**Finding the share of In replaced by Ga that gives ScIn3O6 (R3) the band gap we want**

We want to find the share of In replaced by Ga at which ScIn3O6 (R3) has a band gap of 3.3 eV, give or take 0.1 eV. To get there, we run rSCAN in VASP. Before any of this, the crystal structures were relaxed using LDA. Keep in mind that the choices are 0, 33.3, 66.7 and 100 %. We can't do a run at any other setting.

At 0 %, the result is 2.9 eV. Too low on the first try, and that was at the end of the range, so there is nothing further in that direction. We go to 66.7 %, which comes out at 3.7 eV. From a straight line through the last two runs, the target should be around 33 %. We run at 33.3 %, the nearest available setting, and get 3.2 eV. This is close enough to 3.3 eV, within the tolerance, so the search is done after three runs.